Volume per atom of InCu6Bi (Pmm2) as a function of biaxial strain in the (001) plane

Question: at which biaxial strain in the (001) plane does the volume per atom of InCu6Bi (Pmm2) reach 15.83 Å³, within 0.02 Å³? The answer is obtained from PBE calculations in VASP. Calculations are available only at -1.5, 0, +1.5 and +3 %.

An initial calculation at 0 % gives 15.55 Å³. The result is too low. The next setting, +1.5 %, was taken on the side indicated by the fact that stretching a crystal usually gives it more volume. It gave 15.70 Å³. The straight line through the previous two results meets the target at roughly +2.8 %, so the next run is at +3 %, the closest setting available. It gives 15.83 Å³. This meets the target: at +3 %, the value is 15.83 Å³. The search took three runs.